**Finding the share of N replaced by C that brings GaAl3N4 (P-43m) to a chosen lattice parameter a**

At which share of N replaced by C does the lattice parameter a of GaAl3N4 (P-43m) reach 4.4358 Å, within 0.0040 Å? Calculations with CHGNet 0.3.0 in the chgnet package answer this. We can compute the crystal only at 0, 6.25, 12.5 and 25 %.

We start at 6.25 % and obtain 4.4540 Å. We are above the target but cannot yet tell which way to move, so the next run uses 25 % and returns 4.5082 Å. Since the step worsened the result, the next run lies on the opposite side, at 0 %. It gives 4.4349 Å. The value falls inside the tolerance around the target, which ends the search after three runs. An interpolation between the runs places exactly 4.4358 Å near 0.29 %.